Among 14 films with (100) faces that contain indium, I looked for one with a surface energy of 0.286 J/m², within 0.050 J/m², calculating the surface energy with MACE-MPA-0 in MACE for one candidate at a time. From earlier calculations, the mean nearest-neighbour distance of every candidate is already known. The values are as follows.

```
candidate,crystal structure,film,mean nearest-neighbour distance (Å)
Sr2InSbN4(100),C2/m,5.8 Å,2.3078
AlIn4SbP4(100),I-4,14.0 Å,2.5139
In5Sb2As3(100),Imm2,4.5 Å,2.6698
La2InNi2(100),P4/mbm,11.3 Å,2.7163
Zr2InNi2(100),P4/mbm,7.1 Å,2.6231
LiInO2(100),I4_1/amd,4.3 Å,2.1470
AlInAg2Se4(100),I-4,12.0 Å,2.4716
AlIn2Cu3O6(100),C2/m,5.1 Å,1.9126
Sc3In2N5(100),C2/m,9.2 Å,2.1715
Na3In(100),I4/mmm,9.7 Å,3.2955
InAgS2(100),Pna2_1,10.5 Å,2.4673
InPt2As(100),Pmn2_1,3.7 Å,2.5346
Sc2InN3(100),C2/m,13.6 Å,2.2347
Ga2InSb2As(100),I-4m2,8.3 Å,2.7800
```

For films with (100) faces that contain indium, earlier results indicate that the surface energy is mostly lower where the mean nearest-neighbour distance is larger. The choice of candidates followed this.

The search began with Sc2InN3(100), which gave 1.021 J/m². Since this exceeds the target, I turned to a crystal with a larger mean nearest-neighbour distance, namely La2InNi2(100) (2.7163 Å), and obtained 0.948 J/m². That is too high, so I took a crystal with a larger mean nearest-neighbour distance next: Na3In(100), with a mean nearest-neighbour distance of 3.2955 Å. It gave 0.257 J/m². This is the crystal I was looking for, so the search ends here.